# A crystal with the wanted band gap among crystals that contain zinc

Task: among 9 crystals that contain zinc, locate one whose band gap lies within 0.06 eV of 0.40 eV. Each candidate gets its own SCAN calculation in VASP 6.6.1. We take structures that were relaxed beforehand with PBE, not with the method of these calculations.

We already have the mean atomic mass of each candidate, listed here:

```
candidate,structure,mean atomic mass (u)
ZnPb2Te3,I4/mmm,144
ZnSiBi2,R3m,128
MgZnO2,Pmmn,30
LiZnSb,P6_3mc,65
La2ZnHg,Heusler,136
Zn2Cd3HgTe6,P3m1,120
MgZn2O3,P3m1,34
ZnPb3S4,R-3m,102
Zn3GaInO6,R3m,43
```

For crystals that contain zinc, earlier results link a higher mean atomic mass to a smaller band gap in most cases. That guides which candidate comes next.

The calculation for MgZn2O3, our first pick, gives 1.55 eV.

Too high. We pick ZnPb3S4 with a higher mean atomic mass of 102 u and obtain 0.54 eV.

From the last two results, a straight line places the target at a mean atomic mass of about 111 u. Zn2Cd3HgTe6, with 120 u, lies closest and yields 0.39 eV.

That settles it. This crystal is the one sought, found after three runs.